The search covers 13 crystals that contain rubidium. Target: a minimum direct gap of 3.68 eV, within 0.10 eV. Each candidate is calculated in turn, with PBEsol in GPAW.

For every candidate, the mean atomic mass is already known:

```
candidate	structure	mean atomic mass (u)
CsRbSr2I6	P4/mmm	116
RbLaAsCl	R3m	84
CsRbPb2Cl6	P4/mmm	85
Rb2NaScF6	Fm-3m	35
RbBrO3	R3m	43
RbKZn2F6	P4/mmm	37
Rb2TeBr3Cl3	R3m	72
RbGeCl3	P2_1/m	53
RbYO2	R-3m	52
Rb2NiF6	Fm-3m	38
Cs2RbKS6	Cm	58
Rb3YF6	I4/mmm	46
Rb2Te	Pnma	100
```

Earlier results for crystals that contain rubidium show a trend. Those with a higher mean atomic mass mostly have a smaller minimum direct gap. This guides the choice.

The opening candidate, RbKZn2F6, yields 5.20 eV. Too high. Cs2RbKS6, with a higher mean atomic mass of 58 u, comes next. It yields 1.43 eV. Linear estimate for the mean atomic mass: about 45 u. Nearest remaining candidate: Rb3YF6, at 46 u. Result: 5.11 eV. A straight line through the last two results puts the target at a mean atomic mass of about 51 u. Of the remaining candidates, RbYO2 comes nearest, at 52 u. It gives 3.74 eV. This crystal fits the requirement. No further candidates are needed.